This search asks which biaxial strain in the (001) plane gives NbPS4 (I-4) an in-plane stress of -0.109 GPa, within 0.020 GPa. The calculations are done with r2SCAN in the unnamed code. Runs can be done at -2, -1, +1 and +2 %, but not at any setting in between or beyond.

The search begins at -2 %, with a result of -0.227 GPa. Physics helps here: more stretching needs more tensile stress. As the current value is too low, we move to -1 %. The result is -0.103 GPa. That meets the target of -0.109 GPa. The search is complete after two runs.